## Search among crystals of space group I4/m for a target longitudinal speed of sound

The longitudinal speed of sound is calculated with PET-OMat-S in UPET 0.3.1 for one candidate at a time, until one of 11 crystals of space group I4/m gives 5.5 km/s within 0.2 km/s. The following table gives the mean atomic mass of each candidate, known in advance.

\begin{tabular}{lr}
\hline
candidate & mean atomic mass (u) \\
\hline
CrNi4 & 57 \\
Ta8Ni3Pt & 152 \\
Hf5Se4 & 134 \\
YSc4N5 & 34 \\
Ti4NbN5 & 35 \\
Ba2LaVO6 & 56 \\
Ni4W & 84 \\
In2Te5 & 124 \\
Li4GaH4 & 11 \\
Fe4W & 81 \\
VPt4 & 166 \\
\hline
\end{tabular}

In choosing among the candidates, use is made of the observation that, for crystals of space group I4/m, a higher mean atomic mass mostly goes with a lower longitudinal speed of sound.

The search starts with VPt4, for which 4.3 km/s is obtained. Too low. A lower mean atomic mass is chosen next, that of Hf5Se4 (134 u), which yields 3.8 km/s. The value for Hf5Se4 departs from the target despite the rule of thumb, indicating that the mean atomic mass is not decisive by itself. The search proceeds. Since the value is too low, Ni4W is calculated next for its lower mean atomic mass of 84 u. The result is 5.4 km/s. This crystal is therefore the one that was sought, and the search ends.